Calculations with UPET 0.3.1 at the PET-OMat-S level were carried out candidate by candidate to find which of 11 crystals of the NiAs type has a maximum zone-centre phonon frequency without LO shift of 157.0 cm⁻¹ within 8.0 cm⁻¹.

The following table collects the mean nearest-neighbour distances of the candidates, which are known from earlier calculations.

```
candidate  mean nearest-neighbour distance (Å)
PtAs                                    2.6452
ScTe                                    2.9618
NiAs                                    2.4427
FeTe                                    2.6158
CoPt                                    2.6494
PbTe                                    3.3061
NbCu                                    2.4801
PbS                                     3.0200
ZrSe                                    2.7652
PbSe                                    3.1275
CoS                                     2.3247
```

Since earlier results for crystals of the NiAs type show that a larger mean nearest-neighbour distance mostly goes with a lower maximum zone-centre phonon frequency without LO shift, the candidates are chosen with this in mind. The search starts with PbTe, which yields a maximum zone-centre phonon frequency without LO shift of 105.0 cm⁻¹. Since the result falls short of the target, we moved to a smaller mean nearest-neighbour distance and calculated PbSe (3.1275 Å), obtaining 144.4 cm⁻¹. On a linear estimate from the two most recent results, the target corresponds to a mean nearest-neighbour distance near 3.0704 Å. The closest remaining candidate is PbS, at 3.0200 Å. Its result is 234.2 cm⁻¹. The search therefore concludes without finding a suitable crystal. According to the guiding rule and the values obtained so far, the mean nearest-neighbour distance of the wanted crystal should lie between 3.0200 Å and 3.1275 Å, but every untried candidate lies outside this window. The nearest value, 144.4 cm⁻¹, was found for PbSe.